The task is to find the share of Sn replaced by Si giving SnO2 (rutile) a lattice parameter a of 4.79 Å, to within 0.03 Å. Runs are done with r2SCAN in VASP 6.6.1. Only the settings 0, 25, 50, 75 and 100 % are available for runs.

The first result, at 50 %, is 4.50 Å. This is too low, and one run does not show which way to go, so a second run follows at 0 %. It gives 4.77 Å. The result meets the target of 4.79 Å within tolerance, and the search is complete.